**A prescribed band gap for GeSe2 (I-42d) and the biaxial strain in the (001) plane required to reach it**

For GeSe2 (I-42d), the biaxial strain in the (001) plane is sought at which the band gap amounts to 2.98 eV, with a tolerance of 0.01 eV. Calculations with DD-r2SCANH in VASP 6.6.1 serve to find it. Relaxation of the crystal structures had been carried out with HSE06 before the present calculations were made. The settings open to calculation are restricted to 0, +0.8, +1.6 and +2.4 %.

A value of 2.94 eV results from the first run, at 0 %. A value that is too low was obtained in the first run, which used the end point of the range of settings. The remaining settings all lie on one side of it, and +1.6 % is taken next. It gives 3.01 eV. A linear estimate from the last two runs places the target at about +0.91 %. The run is therefore made at +0.8 %, the nearest available setting, and yields 2.98 eV. This is within the tolerance, and the search ends.